### Finding the thickness of a film with (11-20) faces that gives PtAs2 (CdI2 type) a chosen density of states near the Fermi level

We want the thickness of a film with (11-20) faces at which PtAs2 (CdI2 type) has a density of states near the Fermi level of 0.543 states/eV per atom, with a tolerance of 0.008 states/eV per atom. Each run is a PBE calculation in CP2K. For this question, the set of allowed settings is fixed: 3.6, 5.4, 7.2 and 9 Å.

At 3.6 Å, the first run gives 0.432 states/eV per atom. The result of the first run, made at the edge of the range of settings, was below the target. This leaves settings on one side only. Of these, 7.2 Å is run next, with the result 0.546 states/eV per atom. The value is close enough to the target of 0.543 states/eV per atom, so no further run is needed.